For SiC (P6_3mc) we search for the biaxial strain in the (10-10) plane that gives a density of 3.327 g/cm³ within 0.006 g/cm³. Each run is a Tersoff calculation in LAMMPS. The setup allows runs at -1, -0.5, 0, +0.5 and +1 % and at nothing in between.

A first calculation at 0 % yields 3.301 g/cm³. The current result is too low. It helps to recall that stretching a crystal usually lowers its density. Following that, we moved to -1 %, with a result of 3.358 g/cm³. From the last two runs, a straight line predicts the target at roughly -0.46 %. The nearest setting on offer is -0.5 %. It yields 3.329 g/cm³. This is close enough to the target of 3.327 g/cm³, and the search stops after three runs.

To keep the record complete, every run described above appears in the table below, earliest first.

| strain (%) | density (g/cm³) |
|---|---|
| 0 | 3.301 |
| -1 | 3.358 |
| -0.5 | 3.329 |